At which share of Ge replaced by Si does the mean nearest-neighbour distance of Ge2N2O (Imm2) reach 1.6729 Å, within 0.0070 Å? We answer this with PBE calculations in CP2K. Only the settings 0, 25, 50, 75 and 100 % are available for runs.

The first run, at 75 %, gives 1.6934 Å.

That is too high, and one run does not show which way to go, so a second run is made at 50 %. It gives 1.7089 Å.

The last step went the wrong way, so the next run is at 100 %, on the other side. It gives 1.6769 Å.

With this result inside the tolerance, the search is complete.

The runs discussed on this page are summarised in the table below, in the order they were made.

```
share replaced (%)  mean nearest-neighbour distance (Å)
75                                               1.6934
50                                               1.7089
100                                              1.6769
```